The aim is to identify which of 12 crystals of space group I-42m has a transverse speed of sound of 1.541 km/s within 0.060 km/s. Candidates are calculated one after another with PBEsol in GPAW 26.7.0.

Values of mean nearest-neighbour distance from earlier calculations are given for each candidate in the following table.

| candidate | mean nearest-neighbour distance (Å) |
|---|---|
| In2CdSiAs4 | 2.469 |
| SrLi2GeS4 | 2.389 |
| InCd2AgSe4 | 2.609 |
| ZnCdHg2Te4 | 2.700 |
| NaAlCd2Te4 | 2.713 |
| Mg2AlCuS4 | 2.318 |
| Al4SbAs3 | 2.487 |
| Si7Sn | 2.380 |
| GaInTl2Se4 | 2.687 |
| Al4Sb3As | 2.552 |
| AlAgHg2Te4 | 2.696 |
| AlCd2AuTe4 | 2.689 |

Earlier results for crystals of space group I-42m show that those with a larger mean nearest-neighbour distance mostly have a lower transverse speed of sound. This is used to guide the choice of candidates.

The calculation of Al4SbAs3 is carried out first and gives 3.058 km/s.

A larger mean nearest-neighbour distance is sought in the next candidate because the last result lies above the target. This leads to NaAlCd2Te4, with 2.713 Å, which gives 1.424 km/s.

Drawing a straight line through the last two points, the target should sit near a mean nearest-neighbour distance of 2.697 Å. AlAgHg2Te4 is nearest among those left, with 2.696 Å, and comes out at 1.527 km/s.

The search ends here, since this crystal reaches the target of 1.541 km/s within the tolerance after three runs.